MACE-MPA-0 calculations in MACE locate the biaxial strain in the (001) plane that gives RhSb3 (Im-3) a volume per atom of 24.772 Å³, within 0.090 Å³. The setup permits calculations at -2.4, -1.2, 0, +1.2 and +2.4 % and at no other settings.

We start at 0 % and obtain 25.669 Å³. The current result is too high, and stretching a crystal usually gives it more volume. The search therefore tries −1.2 % next and obtains 25.221 Å³.

The linear estimate from the last two runs puts the target near −2.4 %. We run the closest setting, −2.4 %, and get 24.795 Å³. The result lies within the tolerance, which ends the search after three runs.

All runs described so far appear in the table below in the order they were made.

| strain (%) | volume per atom (Å³) |
|---|---|
| 0 | 25.669 |
| −1.2 | 25.221 |
| −2.4 | 24.795 |